### Tuning the volume per atom of FeTe2 (Pnnm) through the strain along [010] under uniaxial stress

The question was at which strain along [010] under uniaxial stress the volume per atom of FeTe2 (Pnnm) reached 21.12 Å³, within 0.02 Å³. We answered it with PET-OMat-S calculations in UPET. The answer had to come from runs at -3, -2, -1 and 0 %. Those were the only settings allowed.

A first run at -3 % came out at 20.88 Å³. So far the result was too low. It is known that stretching a crystal usually gives it more volume. That pointed to -1 % as the next setting. The run gave 21.13 Å³. The result was close enough to the target of 21.12 Å³. The search ended after two runs. An interpolation between the runs placed exactly 21.12 Å³ at about -1.08 %.